Tuning the density of SrAg2S2 (I4_1/amd) by strain along [110] under uniaxial stress

Goal: find the strain along [110] under uniaxial stress at which SrAg2S2 (I4_1/amd) has a density of 5.07 g/cm³, within 0.01 g/cm³. We use HSE06 calculations in the unnamed plane-wave code. Values are available at -2, -1, 0, +1 and +2 %. Other settings have no entries.

We start at 0 %. This gives 5.02 g/cm³. The current value is too low. The next setting is -1 %, because stretching a crystal usually lowers its density. The result is 5.04 g/cm³.

A linear estimate places the target at about -2.5 %. So the next run is at -2 %, which gives 5.07 g/cm³. This is close enough to 5.07 g/cm³. The search is complete.

Each run described above appears in the table below, in order.

```
strain (%)  density (g/cm³)
0                      5.02
-1                     5.04
-2                     5.07
```